### Li2ZrN2 (P-3m1): adjusting strain along [11-20] under uniaxial stress to reach a given maximum zone-centre phonon frequency without LO shift

Target: a maximum zone-centre phonon frequency without LO shift of 630.8 cm⁻¹ for Li2ZrN2 (P-3m1), to within 2.0 cm⁻¹, by varying the strain along [11-20] under uniaxial stress. Calculations were done with PBEsol in VASP 6.6.1. We can carry out calculations at -1.5, 0, +1.5 and +3 %, and at no other settings.

A first calculation at 0 % yields 627.5 cm⁻¹.
Too low, but a single run gives no direction, so we added a run at +1.5 %. It gives 621.7 cm⁻¹.
Drawing a straight line through the last two results suggests about −0.9 %. The nearest setting we can use is −1.5 %, giving 635.3 cm⁻¹.
The search ends without a match. The results for −1.5 % and 0 %, which are neighbours, bracket 630.8 cm⁻¹, yet both fall outside the tolerance. 0 % comes closest with 627.5 cm⁻¹. Linear interpolation puts the target at about −0.6 %.